Calculations with r2SCAN in VASP 6.6.1 are used to identify which of 12 crystals that contain tantalum has a mean nearest-neighbour distance of 2.00 Å, to within 0.03 Å. They are done one candidate at a time. The following table gives the known mean atomic mass of every candidate.

```
candidate              mean atomic mass (u)
TaV2 (cubic Laves)                       94
TaC (P6_3/mmc)                           96
YTaO4 (P2/c)                             56
TiTaW2 (Pmmm)                           149
TaVN2 (Imm2)                             65
TaSi2 (P6_222)                           79
TaVGe4 (Pmc2_1)                          87
Ta7Co6 (R-3m)                           125
TaWSi2C4 (P3m1)                          59
TaTlPt (half-Heusler)                   193
TiTaMo2 (Heusler)                       105
Ca2TaBiO6 (C2/m)                         57
```

Among crystals that contain tantalum, a higher mean atomic mass has mostly been found together with a larger mean nearest-neighbour distance in earlier results. The search makes use of this.

For TaV2, taken first, the result is 2.66 Å. The result exceeds the target. The next candidate therefore has a lower mean atomic mass: YTaO4 (56 u), which gives 1.98 Å. This agrees with the target of 2.00 Å within the tolerance, which identifies the crystal sought after two runs.